The aim is the biaxial strain in the (11-20) plane giving LiNbO3 (R-3c) a band gap of 2.39 eV, within 0.01 eV, found by PBE calculations in VASP. Results are available solely for 0, +0.5, +1 and +1.5 %.

At 0 % the result is 2.49 eV.

Since the result at the extreme setting was already too high, the search continues on the one remaining side with +0.5 %, which gives 2.46 eV.

A linear estimate places the target at about +1.67 %. The run at the nearest setting, +1.5 %, yields 2.39 eV.

The target of 2.39 eV is thus met within the tolerance.